What pressure brings the volume per atom of InCuO (P4_322) to 16.84 Å³, within 0.08 Å³? This was settled by calculations with r2SCAN, using VASP. The answer has to be looked for among 0, 1.5, 3, 4.5 and 6 GPa, since runs are possible at these settings only.

The first run, at 0 GPa, gave 18.11 Å³. So far the value is too high. The next setting, 3 GPa, was picked on the side indicated by the fact that pressure lowers the volume per atom, and it gave 17.22 Å³. From a straight line through the last two runs, the target is expected at about 4.3 GPa. The closest available setting is 4.5 GPa, and it gave 16.86 Å³. This agrees with the target of 16.84 Å³ within the tolerance. In total, three runs were made.